### Search among crystals of four elements for a set band gap

Using VASP 6.6.1 with HSEsol, we calculate the band gap of 11 crystals of four elements one by one until one comes to 1.279 eV, within 0.100 eV. All crystals entered the calculations in structures previously relaxed with r2SCAN.

The following table gives the known mean atomic mass for all candidates.

```
candidate    structure  mean atomic mass (u)
ZrHfSiO6          P3m1                    44
CuAg2AsS4          I-4                    60
Si2SbAs3O14         P3                    31
AlIn2Sb2As       I-4m2                    96
GaIn5As5P         P3m1                    87
YSc2AlN4          Pmm2                    33
La4HfTi3O14       R-3m                    50
Ca6Si2SO          C2/m                    34
TiPt2SnS8         C2/m                    68
MgSn2TeO6        Fm-3m                    49
Rb2CuSbCl6       Fm-3m                    57
```

Among crystals of four elements, a higher mean atomic mass has mostly gone with a smaller band gap in earlier results, and the search uses this as a guide. The first result, for AlIn2Sb2As, is 0.651 eV. Too low. The next choice is GaIn5As5P, whose mean atomic mass of 87 u is lower, and its result is 0.250 eV. GaIn5As5P did not follow the expected trend: its result lies further from the target. Other factors besides the mean atomic mass matter, and the search continues. To raise the value, the next candidate has a lower mean atomic mass. This is TiPt2SnS8 at 68 u, giving 1.131 eV. The straight line through the last two results reaches the target at a mean atomic mass of about 65 u. Next is CuAg2AsS4, whose mean atomic mass of 60 u is nearest, and the result is 1.302 eV. The result is close enough to 1.279 eV, and this crystal completes the search.